**Finding the share of As replaced by Sb that gives In2AsP (P3m1) a chosen volume per atom**

The question is which share of As replaced by Sb brings the volume per atom of In2AsP (P3m1) to 30.152 Å³, within 0.200 Å³. Calculations with SevenNet-0 in SevenNet 0.13.0 answer it. The available settings are 0, 33.3, 66.7 and 100 %. No others can be run.

The first run, at 100 %, gives 31.417 Å³.

The first setting lay at the edge of the range. The resulting value was too high. The search could only continue in one direction. It continued with 33.3 %. The value there is 28.938 Å³.

A straight line through the last two runs reaches the target near 66 %. The nearest available setting is 66.7 %. It gives 30.166 Å³.

This matches the target within the tolerance. The search ends here.